Solving for pressure: the lattice parameter a of V2GeSn (Pmmm)

Which pressure yields a lattice parameter a of 3.3822 Å (within 0.0020 Å) for V2GeSn (Pmmm)? We answer with PBEsol calculations in VASP. Only 0, 4, 8 and 12 GPa are available as settings for the runs.

We start at 0 GPa and obtain 3.4266 Å.

The current result is too high. We use the fact that pressure usually shortens the lattice parameters and choose 8 GPa as the next setting. This run gives 3.3985 Å.

The last two runs, joined by a straight line, reach the target near 12.6 GPa. The run at 12 GPa, the nearest setting, returns 3.3814 Å.

That is close enough to the target 3.3822 Å, and the search ends. It takes three runs in total.